Among 12 crystals of four elements, one with a band gap of 2.835 eV, within 0.200 eV, was sought. Each candidate was calculated in turn with HSE06@PBE in GPAW 26.7.0. Relaxation of the structures had been done with PBE, ahead of the calculations listed here.

Each candidate's mean atomic mass, known beforehand, is given in the table below.

| candidate | mean atomic mass (u) |
|---|---|
| BaZnPF (P4/nmm) | 63.17 |
| LiAlSn2P4 (I-4) | 49.40 |
| AlGa3Sb2P2 (I2_12_12_1) | 67.70 |
| TaNbAs2O10 (Pmc2_1) | 41.69 |
| Li2HgSi2O6 (R-3) | 33.33 |
| AlAgSi2N4 (I-4) | 30.88 |
| HfSi4GeN8 (R3m) | 33.97 |
| KLi2AuO2 (I4mm) | 46.99 |
| BeCdHgTe3 (P3m1) | 117.47 |
| KLiAu2S2 (Amm2) | 84.02 |
| BaSrZr2O6 (Imm2) | 50.34 |
| SrCaHgSn (I-4m2) | 111.75 |

The choice was guided by earlier results for crystals of four elements, in which a higher mean atomic mass mostly went with a smaller band gap.

For BaSrZr2O6, the first candidate, the band gap came out as 5.311 eV. Since the value exceeded the target, KLiAu2S2, with its higher mean atomic mass of 84.02 u, was taken next, giving 2.740 eV. This was the crystal that was sought, and the search stopped after two runs.